**SiGe5C2 (R3m): the biaxial strain in the (0001) plane that gives the wanted density**

For SiGe5C2 (R3m), the biaxial strain in the (0001) plane giving a density of 5.333 g/cm³ (within 0.020 g/cm³) is determined by a series of PET-MAD-S 1.6 runs in UPET. No settings other than -2, -1, 0, +1 and +2 % were considered in the runs.

A first run at +1 % gives 5.095 g/cm³. It is known that stretching a crystal usually lowers its density. As the current value is too low, -1 % is run next and gives 5.249 g/cm³. The target is estimated at about -2.1 % by a straight line through the last two points. A run at -2 %, the nearest available setting, gives 5.330 g/cm³. This is within the tolerance, and the search is ended.